# GaIn3P4 (Pm): determination of the share of In replaced by Al that yields a target Debye temperature

For GaIn3P4 (Pm), the share of In replaced by Al is varied until the Debye temperature comes within 9.00 K of 492.59 K, with each setting calculated in the unnamed plane-wave code at the PBEsol level. Runs are possible at the following settings only: 0, 33.3, 66.7 and 100 %.

The initial setting is 0 %, for which the calculation gives 316.84 K.

Because the first run was placed at the end of the available range and its value was too low, the search is restricted to the settings on one side. The next run uses 33.3 %, and 358.95 K is obtained.

Moving on in the same direction, a run at 66.7 % is made, giving 412.47 K.

Since the last change brought the value closer but not yet to the target, a run at 100 %, beyond the previous setting, is carried out and yields 490.94 K.

The target is met at 100 %, where the value is 490.94 K. The search required four runs.